The search covers 12 crystals of space group P3m1 and looks for an elastic constant C13 of 28.46 GPa within 5.00 GPa. Each candidate is calculated in turn with PET-OMat-S in UPET.

Earlier calculations give the mean nearest-neighbour distance of each candidate:

```
candidate	mean nearest-neighbour distance (Å)
Zn8Se3S5	2.380
Co3Ni4Ge4	2.367
Hf2NbMoN4	2.245
Zr2TaSiC2	2.350
Si5Ge	2.373
Ta3Ga2Mo3C4	2.259
AlAuTe2	2.676
GaNiCu	2.493
VGaSiC	2.022
CoCu2AuSn4	2.615
FeCo2Ni	2.473
Ge3TeSeS	2.686
```

For crystals of space group P3m1, the elastic constant C13 is mostly lower where the mean nearest-neighbour distance is larger, according to earlier results. The next candidate is chosen on this basis. Starting with Si5Ge, the result is 35.23 GPa. To lower the result, Zn8Se3S5 is tried, with a larger mean nearest-neighbour distance of 2.380 Å. It gives 34.95 GPa. Next, with a larger mean nearest-neighbour distance: FeCo2Ni (2.473 Å), giving 70.95 GPa. For FeCo2Ni, the result moved the wrong way despite its mean nearest-neighbour distance, so the rule of thumb is not exact. The search goes on. Next, with a larger mean nearest-neighbour distance: CoCu2AuSn4 (2.615 Å), giving 65.08 GPa. Since the value is too high, the next candidate is Ge3TeSeS, whose mean nearest-neighbour distance is larger (2.686 Å). Result: 25.09 GPa. The crystal therefore meets the target 28.46 GPa, which completes the search.